A substitution energy of 1.44 eV is wanted, within 0.20 eV. The candidates are 12 tin-doped crystals. Each is calculated in turn, with PET-MAD-S 1.6 in UPET.

For each candidate, distance to the site's neighbours has already been calculated. The results are given in the table.

| candidate | crystal structure | defect | mean distance to neighbours (Å) |
|---|---|---|---|
| RhGe | P2_13 | Sn-doped, cell of 32 atoms | 2.8991 |
| Al2Cu | Immm | Sn-doped, cell of 27 atoms | 2.8270 |
| ScNbIr6B | F-43m | Sn-doped, cell of 36 atoms | 2.8805 |
| Al2Ga4PN5 | P3m1 | Sn-doped, cell of 48 atoms | 2.0701 |
| Si2Ge3 | R3m | Sn-doped, cell of 30 atoms | 2.5568 |
| Al2SbAs | P-4m2 | Sn-doped, cell of 32 atoms | 2.6410 |
| Y2AgAuO4 | P-6m2 | Sn-doped, cell of 32 atoms | 2.1113 |
| HfNi2Si2 | I4/mmm | Sn-doped, cell of 25 atoms | 2.4506 |
| In2Pt8As | P4/mmm | Sn-doped, cell of 44 atoms | 2.8421 |
| Ta2NbC3 | P-3m1 | Sn-doped, cell of 24 atoms | 2.2792 |
| Sc3In2N5 | C2/m | Sn-doped, cell of 30 atoms | 2.2314 |
| Ti2CuSb3 | P-4m2 | Sn-doped, cell of 24 atoms | 2.9199 |

The choice is guided by earlier results for tin-doped crystals. In these, a larger distance to the site's neighbours mostly went with a lower substitution energy.

1. First, Sn-doped Y2AgAuO4 is calculated. The result is 6.15 eV.
2. This is too high. So a crystal with a larger distance to the site's neighbours is taken next: Sn-doped ScNbIr6B, with 2.8805 Å. It gives 1.42 eV.

This crystal is accordingly the one looked for, and no further crystals are examined.